Which of 11 crystals of space group Pm that contain nitrogen has a density of 3.4 g/cm³, within 0.1 g/cm³? To find out, we calculate the density with PET-MAD-S 1.6 in UPET 0.3.1 for one candidate after another. The table below gives the mean atomic mass of every candidate, which is known beforehand.

```
candidate,mean atomic mass (u)
GaIn3N4,59
ScInN2,47
Si3Pb3N8,58
ScAlGa2N4,33
Ga3InN4,48
Zr2As3S12N,45
ScAl2BN4,21
Al3BN4,18
Al4GaInN6,31
SiGe3Sn2N8,43
Hf2SiGe3N8,51
```

In earlier results for crystals of space group Pm that contain nitrogen, the density was mostly higher when the mean atomic mass was higher. The next candidate is chosen with this in mind.

The search begins with ScInN2, and the result is 6.5 g/cm³. The value is too high, which points to a lower mean atomic mass. The next choice, Al3BN4 at 18 u, yields 3.3 g/cm³. So this is the crystal that was looked for, and no further candidates need to be checked.